We want the pressure at which SrSiO3 (cubic perovskite) has a density of 5.923 g/cm³, give or take 0.020 g/cm³. I used PBEsol in the unnamed code to find it. I can only run it at 0, 5, 10 and 15 GPa.

Starting at 5 GPa, I got 5.704 g/cm³.

The current value is too low. The relevant fact here is that pressure raises the density. Following it, the next setting is 15 GPa. That run gives 5.926 g/cm³.

This one is within the tolerance. The search is finished.

For exactly 5.923 g/cm³, interpolation between the runs gives about 14.86 GPa.